# Locating the biaxial strain in the (001) plane that yields the required strain normal to the plane in WMo3 (P2/m)

The aim is to find the biaxial strain in the (001) plane at which the strain normal to the plane of WMo3 (P2/m) reaches −1.107 %, to within 0.200 %. This is determined from calculations with PET-MAD-S 1.6 in UPET 0.3.1. Results can only be obtained for -3, -1.5, +1.5 and +3 %.

The initial calculation, at −1.5 %, returns 1.127 %.

At this stage the result is too high. It is known that a crystal that is stretched in a plane usually gets thinner across it, so the search moved to +1.5 %, which gave −1.100 %. As this is within the tolerance around the target, the search ends.